## Finding the strain along [001] under uniaxial stress that gives Hf2TiGeO8 (P2) a chosen uniaxial stress

Let's find the strain along [001] under uniaxial stress at which the uniaxial stress of Hf2TiGeO8 (P2) hits -0.666 GPa, within 0.100 GPa. We use UPET 0.3.1 with PET-MAD-S 1.6 for each run. Keep in mind that runs are possible only at -1.5, -0.75, +0.75 and +1.5 %, and at no other setting.

A first run at +1.5 % gives 1.308 GPa.

The value so far is too high. We know that more stretching needs more tensile stress, so the next setting should be on the side this points to. That is -0.75 %, and it gives -0.705 GPa.

Close enough, so no further runs are needed.